**Identification of a crystal with a specified volume per atom among crystals of space group P1 that contain phosphorus**

This record covers a search among 13 crystals of space group P1 that contain phosphorus for a volume per atom of 23.120 Å³ within 0.400 Å³. The volume per atom of each candidate was calculated individually, using PBE in VASP 6.6.1.

For all candidates, the mean atomic mass was available beforehand, as listed below.

| candidate | mean atomic mass (u) |
|---|---|
| Ga5Sb2AsP2 | 72.9 |
| AlGa3In2AsP5 | 58.0 |
| AlGa3In2As3P3 | 65.3 |
| Li2AsPSe4 | 54.5 |
| Al4Sb2AsP | 57.2 |
| In4Sb2AsP | 101.1 |
| Ga4In4As3P5 | 69.9 |
| Ga4Sb2AsP | 78.5 |
| MgW2P2O10 | 40.9 |
| Al5In3As4P4 | 56.4 |
| GaInAsP | 72.6 |
| Al3GaIn2P2N4 | 41.5 |
| Al5GaIn6As2P10 | 56.4 |

For crystals of space group P1 that contain phosphorus, earlier results indicated that the volume per atom was mostly larger where the mean atomic mass was higher. The search made use of this. AlGa3In2As3P3 was calculated first. Its volume per atom came out at 23.970 Å³. To bring the value down, a lower mean atomic mass was needed. AlGa3In2AsP5, at 58.0 u, was calculated and returned 23.021 Å³. The requirement was met, and no further crystals were examined.